To find a crystal with a minimum direct gap of 0.9 eV, within 0.1 eV, among 14 crystals of three elements, we calculate the minimum direct gap of the candidates one by one, with PBEsol in the unnamed plane-wave code. Earlier calculations give the formation energy of each candidate, as listed below.

```
candidate,formation energy (eV/atom)
Cd6Se5S (P3m1),-0.58
WPbO4 (I4_1/a),-1.94
PbSO3 (P2_1/m),-1.36
ZrSi5N8 (R-3m),-0.98
Mg3Zn2O5 (I4/mmm),-2.21
Zn2SeS (P-4m2),-0.74
Sc4AlN5 (I4/m),-1.85
Rb2SeBr6 (Fm-3m),-1.09
NbBiO4 (I4_1/a),-2.16
Lu2Ti2O7 (Fd-3m),-3.37
MgIn2O4 (spinel),-1.93
ZnCdTe2 (P3m1),-0.37
Ta3NbO10 (Pm),-2.83
GaInP2 (P-4m2),-0.29
```

We are guided by earlier results for crystals of three elements, in which those with a higher formation energy mostly show a smaller minimum direct gap.

First we calculate Rb2SeBr6 and obtain 2.0 eV. The result exceeds the target. Next comes GaInP2, with a higher formation energy of -0.29 eV/atom, and it gives 0.9 eV. With this crystal the target of 0.9 eV is met, and the search ends after two runs.